# Adjusting biaxial strain in the (001) plane to obtain a given volume per atom for CuAgC4N6 (Amm2)

At which biaxial strain in the (001) plane does the volume per atom of CuAgC4N6 (Amm2) come to 14.31 Å³, within 0.03 Å³? I settle this with PBEsol calculations in VASP 6.6.1. The set of settings I can compute is fixed to -1, 0, +1 and +2 %, and no other setting can be checked.

Run 1 is at +2 %. It gives 14.47 Å³. The result so far is too high. Since stretching a crystal usually gives it more volume, I move to 0 %, which gives 14.10 Å³. The linear estimate from the last two runs is about +1.1 %. The closest setting is +1 %. It gives 14.29 Å³. With this the target is met, and I close the search after three runs.

The following table records each of the runs above, in the order in which they were made.

| strain (%) | volume per atom (Å³) |
|---|---|
| 2 | 14.47 |
| 0 | 14.10 |
| 1 | 14.29 |